I searched for the shear strain between [010] and [001] that gave AgAuPt2 (P2/m) a mean nearest-neighbour distance of 2.7502 Å within 0.0009 Å, calculating each setting with LDA in SIESTA 5.4.2. I was limited to runs at 0, +1.8, +3.6 and +5.4 %, so no intermediate settings were tried.

The first run, at 0 %, gave 2.7677 Å.

The result from the first run, made at an end setting, was too high. Because no setting existed past that end, the search could only continue in one direction, and +1.8 % gave 2.7643 Å.

Right direction, not far enough. The next run, further along at +3.6 %, gave 2.7573 Å.

The last two runs, joined by a straight line, pointed to about +5.4 %. The closest setting I could use was +5.4 %, and it gave 2.7504 Å.

Since that was close enough to 2.7502 Å, no further runs were needed.